At what thickness of a film with (100) faces does the surface energy of HfTiN2 (P4/nmm) reach 2.67 J/m², to within 0.01 J/m²? We answer this with calculations using PBE in Quantum ESPRESSO. The calculations can be carried out only at the following settings: 4.7, 6.3, 7.8 and 9.4 Å.

The first run, at 7.8 Å, gives 2.57 J/m². Since the result is too low and its trend is not yet known, a second calculation is carried out at 6.3 Å, giving 2.60 J/m². The last step went the right way but not far enough, so we go further, to 4.7 Å. This gives 2.67 J/m². We are within the tolerance, so the search is complete.